The aim was to find the biaxial strain in the (100) plane at which the strain normal to the plane of CrMoSi2 (P2_1) reached 1.2 %, within 0.1 %. Calculations with r2SCAN in VASP 6.6.1 were used to answer this. The workflow allowed runs at -1.6, -0.8, +0.8 and +1.6 % and at no other settings.

A first calculation was made at −0.8 %. The result was 0.5 %. Because a crystal that is stretched in a plane usually gets thinner across it, a result that was too low indicated which side to search next. The workflow ran −1.6 % and obtained 1.1 %. With the result within the tolerance around the target of 1.2 %, the search was complete after two runs.